# Search over biaxial strain in the (0001) plane for the band gap of AlGa2InO6 (R3)

At which biaxial strain in the (0001) plane does AlGa2InO6 (R3) have a band gap of 2.890 eV, within 0.030 eV? To be answered by PBEsol calculations in ABINIT 10.8.3. Runs are available only at -2.4, -1.2, 0, +1.2 and +2.4 %.

First run at 0 % gives 2.661 eV. To see which way to go from a value that is too low, run at −1.2 %. It gives 2.808 eV. From a linear fit to the last two runs, target near −1.9 %. Closest setting −2.4 % gives 2.907 eV. The result is close enough to 2.890 eV. Search ends.